At which pressure does Co2Ir (P3m1) have a density of 14.085 g/cm³? A deviation of up to 0.020 g/cm³ is accepted. The search uses SevenNet-0 calculations run in SevenNet 0.13.0. Only the settings 0, 1.5, 3 and 6 GPa are available for runs.

The first setting is 0 GPa. It yields 13.923 g/cm³.

Status: the value is too low. Known relation: pressure raises the density. Next setting: 1.5 GPa. Result: 14.006 g/cm³.

A linear estimate from the last two runs gives about 2.9 GPa. The closest setting available is 3 GPa. The run there gives 14.086 g/cm³.

The condition is fulfilled. No further runs are needed.